Among 10 crystals that contain nitrogen, we look for a density of 7.360 g/cm³, within 0.100 g/cm³. Calculations with revPBE+D3(BJ) in CP2K 2026.2 handle one candidate at a time. Before any calculation, the mean atomic mass of every candidate is at hand:

| candidate | structure | mean atomic mass (u) |
|---|---|---|
| AlN | zinc blende | 20.5 |
| Ga2AsN | P-4m2 | 57.1 |
| GaAlN2 | R3m | 31.2 |
| Ge3N4 | P6_3/m | 39.1 |
| Ga4InN5 | I-4m2 | 46.4 |
| Sn3N4 | Fd-3m | 58.9 |
| BN | wurtzite | 12.4 |
| AlN | WC type | 20.5 |
| AlGa3As2N2 | Fmm2 | 51.8 |
| BN | rock salt | 12.4 |

For crystals that contain nitrogen, the mean atomic mass and the density tend to rise together. Earlier results show that a higher mean atomic mass mostly means a higher density. The search follows that hint.

The first calculation is for AlN (WC type). It yields 3.979 g/cm³. This is below the target. A candidate with a higher mean atomic mass should help, and Sn3N4 has one, at 58.9 u. Its result is 7.299 g/cm³. With 7.299 g/cm³, Sn3N4 is the crystal we were looking for. It took two runs to find it.